Runs in UPET with PET-MAD-S 1.6 are used to find the pressure at which the volume per atom of Al3InN4 (P-43m) comes to 11.501 Å³, to within 0.010 Å³. The choice is restricted to 0, 1.5, 3 and 4.5 GPa.

A first run is made at 0 GPa. It gives 11.585 Å³. 3 GPa is tried next because the value so far is too high and pressure lowers the volume per atom. The result is 11.411 Å³. Drawing a straight line through the last two results puts the target near 1.4 GPa. At 1.5 GPa, the nearest available, the value is 11.496 Å³. This lies close enough to the target of 11.501 Å³, and the search stops after three runs.